# Which pressure gives ZrH2 (I4/mmm) the required elastic constant C33

We search for the pressure that brings the elastic constant C33 of ZrH2 (I4/mmm) to 205.1 GPa within 2.0 GPa, using PBEsol in Quantum ESPRESSO 7.5. The setup permits calculations at 0, 5, 10 and 15 GPa and at no other settings.

A first calculation at 0 GPa returns 159.0 GPa. The search opens at the extreme end of the range, and the result there is too low. That leaves settings on one side only. We run 5 GPa next and obtain 174.9 GPa. The linear estimate from the last two runs puts the target near 14.5 GPa. We run the closest setting, 15 GPa, and get 204.5 GPa. That result meets the tolerance, and the search ends after three runs.